**What share of S replaced by Se gives Cd2TeS (P3m1) the volume per atom we are after**

The question is simple: for which share of S replaced by Se does the volume per atom of Cd2TeS (P3m1) come to 30.16 Å³, within a margin of 0.08 Å³? Calculations with Stillinger-Weber in LAMMPS supply the answer. The choice is limited, as the calculations can be carried out only at 0, 33.3, 66.7 and 100 %.

We begin at 33.3 %, which yields 29.66 Å³. That is too low, and a single run does not show which way to go, so a second is made at 100 %. It gives 30.73 Å³.

On a straight line through the last two points, the target falls at about 64 %. The closest setting we can use is 66.7 %, and it yields 30.19 Å³. The result is within the tolerance, so the search finishes after three runs.